The task is to find, among 10 crystals that contain lead, a crystal whose minimum direct gap lies within 0.1 eV of 0.5 eV. Candidates are calculated one after the other with r2SCAN in VASP.

Values of the formation energy for all candidates come from earlier calculations and are shown here.

```
candidate            formation energy (eV/atom)
Zn3Pb3Te5S (P3m1)                       -0.4229
Cs2ZnPbBr6 (P4/mmm)                     -1.5331
Pb4Te2SeS (P4/mmm)                      -0.5270
Si5Ge2PbC4 (R3)                          0.3187
BaTi2PbO6 (Pmm2)                        -2.9981
Pb4IBr7 (Cm)                            -1.1378
HfTiPb2O6 (I4/m)                        -2.7021
Pb3TeSeS (P3m1)                         -0.6071
SrTi2PbO6 (Fm-3m)                       -3.0308
HfTiPb2O6 (Fm-3m)                       -2.7138
```

Since earlier results for crystals that contain lead show that those with a higher formation energy mostly have a smaller minimum direct gap, the formation energy of each candidate offered a guide to where its minimum direct gap would lie.

1. Starting with HfTiPb2O6 (I4/m), the calculation gives 2.7 eV.
2. With the value too high, a candidate with a higher formation energy follows. Zn3Pb3Te5S, whose formation energy is -0.4229 eV/atom, gives 1.5 eV.
3. This is above the target, and Si5Ge2PbC4 is chosen next for its higher formation energy of 0.3187 eV/atom. It yields 0.5 eV.

This crystal is the one that was looked for, and the search ends after three runs.